**Tuning the minimum direct gap of SiGe (zinc blende) by thickness of a hydrogen-capped film with (110) faces**

The aim was to find the thickness of a hydrogen-capped film with (110) faces at which the minimum direct gap of SiGe (zinc blende) came to 0.919 eV, within 0.030 eV. The runs used WC in Quantum ESPRESSO. The calculations started from structures that had already been relaxed with PBE. Only a fixed set of settings was available for the simulations: 6, 7.9, 9.9 and 11.9 Å.

A first calculation at 7.9 Å yielded 1.190 eV.

The value was above the target, but one run gave no direction, so the next was made at 11.9 Å, giving 0.939 eV.

That settled it. The result lay within the tolerance, and two runs had been enough.